We want to find the pressure at which Ba2SrTi3O9 (Cmmm) has a lattice parameter b of 16.8753 Å, to within 0.0300 Å, using PW91 calculations in SIESTA. Calculations are available only at the following settings: 0, 5, 10 and 20 GPa.

A first calculation at 0 GPa yields 16.9384 Å.

The value so far is too high. Since pressure usually shortens the lattice parameters, the next setting to try is 5 GPa, which gives 16.7875 Å.

The two neighbouring settings 0 GPa and 5 GPa bracket the target of 16.8753 Å, and neither comes within the tolerance. The nearer result belongs to 0 GPa and equals 16.9384 Å. Drawing a straight line between the two results suggests that the target would be reached at about 2.1 GPa.